Using PET-OMat-S in UPET 0.3.1, we calculate the longitudinal speed of sound of 10 crystals of space group R3m one at a time until we find one that reaches 5.9 km/s within 0.2 km/s.

We already know the mean atomic mass of all the candidates, and it is given in the following table.

| candidate | mean atomic mass (u) |
|---|---|
| Si3Ge | 39.2 |
| In4SbAs2P | 95.2 |
| LiAuI2 | 114.4 |
| HgZnTe2 | 130.3 |
| Sc4AlIn2N7 | 38.2 |
| In5Sb3As2 | 108.9 |
| Al7As5P2 | 44.7 |
| TaAlSiC | 62.0 |
| AlCoPt2 | 119.0 |
| Ti2Si3C5 | 24.0 |

For crystals of space group R3m, earlier results suggest that the mean atomic mass and the longitudinal speed of sound tend to move in opposite directions: a higher mean atomic mass mostly comes with a lower longitudinal speed of sound. This helps us choose among the candidates.

1. Beginning with In4SbAs2P, we find a longitudinal speed of sound of 3.8 km/s.
2. To raise the result, a candidate with a lower mean atomic mass is selected: TaAlSiC (62.0 u), giving 5.9 km/s.

That falls within the tolerance, so the search ends here with this crystal after two runs.